Among 14 crystals that contain fluorine, we look for one whose density equals 5.2 g/cm³ to within 0.1 g/cm³. The density is calculated with PBE in the unnamed plane-wave code, one candidate after another. For each candidate the mean atomic mass is already known, as the following table shows.

```
candidate           mean atomic mass (u)
BaCdAsF (P4/nmm)                   85.92
Cs4PtRuF12 (P-3m1)                 58.65
Cs2TlMoF6 (Fm-3m)                  68.01
Cs2PtF6 (P-3m1)                    63.88
MgMnF4 (P4/mmm)                    25.87
Cs4PtRhF12 (P-3m1)                 58.76
LiHF2 (R-3m)                       11.49
ZnF2 (P4_2/mnm)                    34.46
Rb4BrClF2 (P4/m)                   61.90
Li2ZrF6 (P-31m)                    24.34
SrPb2F6 (I4/mmm)                   68.45
Li4AgAuF10 (Amm2)                  32.66
K2AgF4 (C2/m)                      37.44
LaOF (P4/nmm)                      57.97
```

Since earlier results for crystals that contain fluorine mostly pair a higher mean atomic mass with a higher density, we can use the mean atomic mass to steer the search among these candidates.

Beginning with Li4AgAuF10, we find a density of 3.6 g/cm³. To raise the result, a candidate with a higher mean atomic mass is selected: Rb4BrClF2 (61.90 u), giving 3.4 g/cm³. The result for Rb4BrClF2 moved away from the target, against the rule of thumb, so the mean atomic mass is evidently not all that counts. We nevertheless continue the search. Since the value is too low, the search turns to a higher mean atomic mass, choosing BaCdAsF (85.92 u). It gives 6.0 g/cm³. As the last result is too high, we pick SrPb2F6, whose mean atomic mass of 68.45 u is lower, and find 6.1 g/cm³. Against the rule of thumb, the result for SrPb2F6 moved away from the target, so the mean atomic mass alone does not settle the matter. We proceed with the next step. As the last result is too high, we pick Cs2PtF6, whose mean atomic mass of 63.88 u is lower, and find 5.2 g/cm³. Since this is within the tolerance of the target, this crystal is the one we were looking for.